Tuning the mean nearest-neighbour distance of Mg2Pb (antifluorite) by pressure

This search looks for the pressure that brings the mean nearest-neighbour distance of Mg2Pb (antifluorite) to 2.9072 Å. A deviation of up to 0.0080 Å is accepted. All runs use PBE in ABINIT 10.8.3. Calculations could be carried out at 0, 2, 4 and 8 GPa and at no other settings.

We begin at 8 GPa. The result is 2.8418 Å. The value obtained so far is too low. Since pressure usually brings the atoms closer together, the search moves to 2 GPa. This run gives 2.9464 Å. The last two runs suggest, on a straight line, a setting of about 4.2 GPa. The closest available choice is 4 GPa, which gives 2.9057 Å. The result is within the tolerance. No further runs are needed.

The runs described above are summarised here in the order in which they were performed.

```
pressure (GPa)  mean nearest-neighbour distance (Å)
8                                            2.8418
2                                            2.9464
4                                            2.9057
```